Among 9 crystals of space group F-43m, we searched for one with a net spin moment per atom of 0.99 μB, within 0.04 μB, calculating the net spin moment per atom with PBE in SIESTA for one candidate at a time. For each candidate, the mean nearest-neighbour distance had been obtained in earlier calculations. These values are shown below.

| candidate | mean nearest-neighbour distance (Å) |
|---|---|
| ZnFeCoSi | 2.51 |
| BaNbCrPbO6 | 2.18 |
| Cr4CdFeS8 | 2.39 |
| MnCoNiSn | 2.63 |
| CaNbCrPbO6 | 2.14 |
| MnCoNiPb | 2.68 |
| Mn2NiSi | 2.46 |
| SrNbCrPbO6 | 2.15 |
| MnCoRuSi | 2.51 |

Previous results on crystals of space group F-43m showed the mean nearest-neighbour distance and the net spin moment per atom mostly rising together, those with a larger mean nearest-neighbour distance having a larger net spin moment per atom. This guided the search.

First, 0.30 μB was obtained for CaNbCrPbO6. This result was too low, so a crystal with a larger mean nearest-neighbour distance was taken next: Mn2NiSi, with 2.46 Å, gave 0.95 μB. This value fell within the tolerance, so the crystal was accepted and the search was concluded.